Among 8 crystals of space group P6_3/mmc that contain carbon, I searched for the one whose volume per atom is 7.73 Å³, with a tolerance of 0.10 Å³. I calculated the volume per atom for each candidate in turn using CHGNet 0.3.0 in the chgnet package.

For every candidate the mean atomic mass was known beforehand, as shown in the table.

```
candidate,mean atomic mass (u)
LiBC,9.92
TiC,29.94
Ti3SiC2,32.62
V2GaC,45.90
Ti2InC,55.64
HfC,95.25
Nb3AlC2,54.95
Ti2SnC,56.61
```

Among crystals of space group P6_3/mmc that contain carbon, a higher mean atomic mass mostly goes with a larger volume per atom, according to earlier results. This helped me decide which candidate to try. For V2GaC, the first candidate, I got a volume per atom of 12.09 Å³. Because the result was too high, I looked for a lower mean atomic mass and chose LiBC at 9.92 u. I got 7.75 Å³. This crystal matches the target of 7.73 Å³ within the tolerance, which ended my search.